The question here is at which biaxial strain in the (001) plane the strain normal to the plane of ReSeS (P-1) reaches -2.2 %, within 0.2 %, and we answer it with PBE+D3(BJ) calculations in VASP 6.6.1. Now, runs can be done at -2, -1, +1 and +2 %, but not at any other setting.

The first run is at -1 %, and it comes out at 1.1 %. What we have so far is too high. Physics helps here: a crystal that is stretched in a plane usually gets thinner across it. Following that, the next setting is +2 %, and it gives -2.2 %. This lands close enough to -2.2 %, so we are done after two runs.